I search for the biaxial strain in the (0001) plane that gives InSbTeSe2 (R3m) a density of 6.300 g/cm³, within 0.002 g/cm³. The runs use MACE-MPA-0+D3(BJ) in MACE 0.3.16. Keep in mind that the setup allows -2, -1, 0, +1 and +2 % and nothing else.

At −1 %, the first run comes out at 6.340 g/cm³. The value so far is too high. Since stretching a crystal usually lowers its density, I move to +1 %, which gives 6.293 g/cm³. The results at −1 % and +1 % lie on either side of the target, so 0 % is next. It gives 6.304 g/cm³. Although 6.300 g/cm³ falls between the results for the neighbouring settings 0 % and +1 %, neither of them comes within the tolerance, so the search ends without a match. Of the two, 0 % comes closest with 6.304 g/cm³, and interpolating linearly between them puts the target near +0.4 %.

The table below lists all the runs I describe above, in the order I ran them.

```json
[
  {"strain (%)": -1, "density (g/cm³)": 6.340},
  {"strain (%)": 1, "density (g/cm³)": 6.293},
  {"strain (%)": 0, "density (g/cm³)": 6.304}
]
```